## Finding the pressure that gives SnO2 (rutile) a chosen mean nearest-neighbour distance

For SnO2 (rutile), we look for the pressure that gives a mean nearest-neighbour distance of 2.020 Å within 0.003 Å. The mean nearest-neighbour distance is calculated with PBEsol, using SIESTA 5.4.2. Runs can be done at 0, 5, 10 and 15 GPa, and at no other setting.

The first setting tried is 0 GPa, which gives 2.088 Å. The next run uses 10 GPa and gives 2.039 Å. This choice follows from two facts: the value so far is too high, and pressure usually brings the atoms closer together. A linear estimate from the last two runs puts the target near 13.9 GPa. We use the closest available setting, 15 GPa. It gives 2.020 Å. This is within the tolerance, so the search ends.

The table below lists all runs described above, in the order in which they were made.

| pressure (GPa) | mean nearest-neighbour distance (Å) |
|---|---|
| 0 | 2.088 |
| 10 | 2.039 |
| 15 | 2.020 |